The task is to find which of 12 crystals of 5 elements has a formation energy of -2.637 eV/atom, within 0.090 eV/atom. The formation energy is calculated for one candidate at a time with PBE in the unnamed code.

Earlier calculations give the volume per atom of each candidate, listed in the table below.

| candidate | volume per atom (Å³) |
|---|---|
| BaSrZrSnO6 (F-43m) | 14.485 |
| Cd3Ni2AgPtSn3 (Pm) | 19.958 |
| CsRbHgPdI6 (I-4m2) | 44.172 |
| ZnBe2Cd3Se5S (P3m1) | 23.716 |
| MgZn5Al3GaO12 (Cm) | 11.017 |
| Ba4TaNbAl2O12 (I4/mmm) | 13.143 |
| BaSrHfPbO6 (F-43m) | 15.236 |
| Mg2ZnCd4HgTe8 (Imm2) | 34.959 |
| Zn3CdTe2SeS (Cm) | 27.012 |
| Al12Ni2Rh6IrRu3 (Fmm2) | 13.323 |
| LuScAlBiO6 (R3) | 12.488 |
| Ti3Co2NiSi2Ge (Pm) | 13.302 |

Among crystals of 5 elements, a larger volume per atom has mostly gone with a higher formation energy in earlier results, and the search uses this to choose the next candidate.

We start with Ti3Co2NiSi2Ge, which gives -0.738 eV/atom. Since the value is too high, we pick LuScAlBiO6, whose volume per atom is smaller at 12.488 Å³. The calculation gives -2.679 eV/atom. This crystal therefore meets the target of -2.637 eV/atom, and the search is complete after two runs.